# A target density among crystals that contain oxygen

The search covers 15 crystals that contain oxygen. Target: a density of 5.451 g/cm³, within 0.200 g/cm³. Each candidate is calculated in turn, with PBEsol in the unnamed plane-wave code. Below, each candidate appears with its known mean atomic mass.

```
candidate,mean atomic mass (u)
HfO2 (Pa-3),70
AsO2 (C2/c),36
La2LuAlO6 (P4/mmm),58
NbV2WO8 (Imm2),42
BaCdSO (Cmcm),74
Ba3Ti2TaO9 (Cmmm),56
Sc3ZnO (Pm-3m),43
MgHfAl2O6 (R3),35
Si2GeSnO8 (P1),31
SiCO4 (C222_1),17
ScInCu2O4 (P-3m1),44
SrZrAl2O6 (I-42m),33
Hf4TeO7 (Pmm2),79
HfTiPb2O6 (Pmm2),74
MoSnO4 (I4_1md),46
```

Earlier results cover crystals that contain oxygen. In these, the density is mostly higher where the mean atomic mass is higher. The search uses this as a guide.

First up: MgHfAl2O6, with a calculated density of 6.025 g/cm³.

The value lies above the target. A candidate with a lower mean atomic mass is needed. SrZrAl2O6, at 33 u, gives 5.413 g/cm³.

This crystal meets the target of 5.451 g/cm³. The search stops.